**Finding the biaxial strain in its plane that gives Ge2PBr (single layer) a wanted minimum direct gap**

At which biaxial strain in its plane does the minimum direct gap of Ge2PBr (single layer) reach 1.213 eV, within 0.006 eV? This is answered with LDA calculations in CP2K 2026.2. Only the following settings can be run: -2, -1, 0, +1 and +2 %.

At +2 % the result is 1.149 eV. Next run: 0 %, which gives 1.174 eV. It was chosen because the first run used a setting at one end of the range and gave too low a value, so all remaining candidates lie on one side. The linear estimate from the last two runs is about -3.1 %. The nearest setting that can be used is -2 %. It gives 1.229 eV. A linear estimate through the two latest runs points to about -1.4 %. Taking the nearest setting, -1 %, we obtain 1.199 eV. The best that the available settings offer is -1 %, with 1.199 eV, and that is still outside the tolerance. The target 1.213 eV lies between the results for the neighbouring settings -2 % and -1 %. A straight line through those two results crosses the target at about -1.5 %.